Screening of crystals of space group P6_3/mmc for a target maximum zone-centre phonon frequency without LO shift

Which of 8 crystals of space group P6_3/mmc has a maximum zone-centre phonon frequency without LO shift of 171 cm⁻¹, within 20 cm⁻¹? The maximum zone-centre phonon frequency without LO shift is calculated with PBE in VASP, one candidate at a time. In the following table, the mean nearest-neighbour distance known from earlier calculations is shown for each candidate.

```json
[
  {"candidate": "YAuO2", "mean nearest-neighbour distance (Å)": 2.10},
  {"candidate": "CsCaBr3", "mean nearest-neighbour distance (Å)": 3.12},
  {"candidate": "RbCl", "mean nearest-neighbour distance (Å)": 3.27},
  {"candidate": "LiBeBi", "mean nearest-neighbour distance (Å)": 2.69},
  {"candidate": "KNbSe2", "mean nearest-neighbour distance (Å)": 2.80},
  {"candidate": "K3P", "mean nearest-neighbour distance (Å)": 3.32},
  {"candidate": "NbMoN2", "mean nearest-neighbour distance (Å)": 2.18},
  {"candidate": "BaO", "mean nearest-neighbour distance (Å)": 2.63}
]
```

In earlier results for crystals of space group P6_3/mmc, the mean nearest-neighbour distance and the maximum zone-centre phonon frequency without LO shift mostly change in opposite directions: a larger mean nearest-neighbour distance is accompanied by a lower maximum zone-centre phonon frequency without LO shift. The choice of candidates follows this trend. For BaO, the first candidate, a maximum zone-centre phonon frequency without LO shift of 241 cm⁻¹ is calculated. As the value lies above the target, KNbSe2 is selected, having a larger mean nearest-neighbour distance of 2.80 Å. It gives 296 cm⁻¹. With KNbSe2, the distance to the target increases, so the mean nearest-neighbour distance cannot be the only relevant quantity. The search is carried on. Since the result is too high, a larger mean nearest-neighbour distance is required. The candidate CsCaBr3 (3.12 Å) gives 266 cm⁻¹. Since the result is too high, a larger mean nearest-neighbour distance is required. The candidate K3P (3.32 Å) gives 164 cm⁻¹. Accordingly, K3P is the crystal sought, its value of 164 cm⁻¹ meeting the target of 171 cm⁻¹.